For ZnAg2O2 (P2_1/c), the aim is to locate the biaxial strain in the (100) plane at which the in-plane stress equals −1.1 GPa within 0.1 GPa. The runs below were done with PBE in VASP. Calculations for this entry are available only at -2, -1, +1 and +2 %.

The opening run is made at +2 % and comes out at 2.1 GPa.

The value so far is too high, and since more stretching needs more tensile stress, the next setting to try is −1 %, which gives −1.0 GPa. This result lies within the tolerance, and the search ends.